Among 13 crystals of four elements, which one has a degree of spin polarisation near the Fermi level of 84.0 %, within 4.0 %? Calculations with SCAN in VASP check one candidate at a time. Relaxation of the structures was done earlier, with r2SCAN.

For every candidate, the mean atomic mass is already available:

```
candidate           mean atomic mass (u)
CoPdPtRu (Pmmm)                   115.38
LaAl2FeO6 (P4/mmm)                 34.47
MnCoPdPt (Pmmm)                   103.84
Ba2NbFeO6 (P4/mmm)                 51.94
Mn2AlGaSn2 (P4mm)                  74.00
TiVPb2O6 (P4/mmm)                  60.92
Al3CoNiPt (Amm2)                   65.61
Ba2VPN4 (P4mm)                     51.58
Sr2TiVO6 (P4/mmm)                  37.00
Sc2FeRuO6 (C2/m)                   34.28
CoPdPtW (Pmmm)                    136.07
Zr2HfVN4 (C2/m)                    58.49
KLaRu2O6 (P4/mmm)                  47.61
```

We choose by mean atomic mass. For crystals of four elements, a higher mean atomic mass has mostly gone with a lower degree of spin polarisation near the Fermi level.

1. The first candidate is Ba2NbFeO6. Its degree of spin polarisation near the Fermi level comes out as 55.6 %.
2. This is too low, so we need a lower mean atomic mass. Sc2FeRuO6 has 34.28 u. Its result is 81.6 %.

The result meets 84.0 %. This is the crystal we sought, found after two runs.